**Setting thickness of a film with (110) faces to reach a chosen density of states at the Fermi level in MoSi2 (I4/mmm)**

At which thickness of a film with (110) faces does the density of states at the Fermi level of MoSi2 (I4/mmm) reach 0.35 states/eV per atom, within 0.01 states/eV per atom? This is determined here through vdW-DF-C09 calculations in SIESTA. Calculations are available only at the following settings: 6.8, 9, 11.3 and 13.5 Å.

Starting at 9 Å, the value obtained is 0.40 states/eV per atom.

A second run is needed to find the direction, the first value being too high. It is made at 6.8 Å and gives 0.57 states/eV per atom.

The previous step having gone the wrong way, the run at 11.3 Å, on the opposite side, follows. It returns 0.35 states/eV per atom.

The target is thereby reached within the tolerance, which ends the search after a total of three runs.